### Searching crystals of space group P31m for a wanted maximum zone-centre phonon frequency without LO shift

The task is to find a crystal among 10 crystals of space group P31m whose maximum zone-centre phonon frequency without LO shift is 729.77 cm⁻¹. A deviation of 20.00 cm⁻¹ is allowed. We calculate one candidate after another with PBEsol in VASP.

The table below lists the bulk modulus of each candidate from earlier calculations.

```
candidate   bulk modulus (GPa)
Sc2Al3InN6               164.9
Al5InP6                   83.3
Cd6TeS5                   57.3
AlGa3In2N6               171.0
Si5SnC6                  205.5
Al6P5N                    98.6
MgZn2Cd3O6               117.9
Sc5AlN6                  171.3
Ga5InAs6                  67.0
B6Sb5P                   115.4
```

For crystals of space group P31m, earlier results link two properties. A higher bulk modulus mostly comes with a higher maximum zone-centre phonon frequency without LO shift. We pick candidates with this in mind. First comes Si5SnC6. The calculated maximum zone-centre phonon frequency without LO shift is 861.51 cm⁻¹. Too high. We move to a lower bulk modulus and choose AlGa3In2N6 (171.0 GPa). The result is 724.14 cm⁻¹. The result is close enough to the target. This crystal is the answer.